Find the shear strain between [100] and [001] for which the mean nearest-neighbour distance of AlWS4 (Cmmm) equals 2.320 Å, within 0.001 Å. The calculations use HSE06 and run in the unnamed plane-wave code. Only the following settings can be computed: 0, +1.8, +3.6 and +5.4 %.

Start with 0 %. The calculation returns 2.343 Å. Step 2. The value from the first run is too high. That run used an end setting, so all remaining settings lie on one side of it. We take +1.8 % next. The result is 2.335 Å. Fit a straight line to the last two points. The target falls at about +5.2 %. So the next run is at +5.4 %. It gives 2.320 Å. The target of 2.320 Å is reached within the tolerance. The search ends after three runs.